### Exercise: the biaxial strain in the (0001) plane that gives YAlO3 (R-3c) a chosen density

Find the biaxial strain in the (0001) plane at which YAlO3 (R-3c) has a density of 5.11 g/cm³, within 0.02 g/cm³. The runs use PBE in VASP. Runs are possible only at -2, -1, 0, +1 and +2 %.

Start at 0 %: the result is 5.25 g/cm³.

The value is too high. We know that stretching a crystal usually lowers its density, so +2 % is the setting to try, and it yields 5.10 g/cm³.

Close enough to 5.11 g/cm³, within the tolerance. Done.